Search of crystals of space group C2/c for a crystal of given minimum direct gap

I search 13 crystals of space group C2/c for a minimum direct gap of 4.1 eV ± 0.2 eV, calculating one candidate after another with HSE06 in VASP 6.6.1. The geometries come from an earlier relaxation with PBE. Known values of the mean atomic mass for the candidates:

| candidate | mean atomic mass (u) |
|---|---|
| CsFeTe2 | 110.99 |
| Ag2CO3 | 45.96 |
| Hg2As3I | 125.47 |
| Nb2O5 | 37.97 |
| Si2Ge | 42.93 |
| K2CO3 | 23.03 |
| CsGaS2 | 66.69 |
| TiSi2O6 | 22.23 |
| Li2CO3 | 12.31 |
| Ta2O5 | 63.13 |
| HfSi2O6 | 36.74 |
| CuSbS2 | 62.36 |
| RbFeTe2 | 99.13 |

Within crystals of space group C2/c, earlier results link a higher mean atomic mass to a smaller minimum direct gap in most cases. I let this steer the search. The search begins with CuSbS2, with a minimum direct gap of 1.9 eV. Since the value falls short, I move to a lower mean atomic mass and choose K2CO3 (23.03 u). The result is 5.5 eV. Fitting a straight line to the last two results gives a mean atomic mass of about 38.33 u. The nearest candidate left is Nb2O5, at 37.97 u, which gives 4.1 eV. It matches the target of 4.1 eV, and I stop after three runs.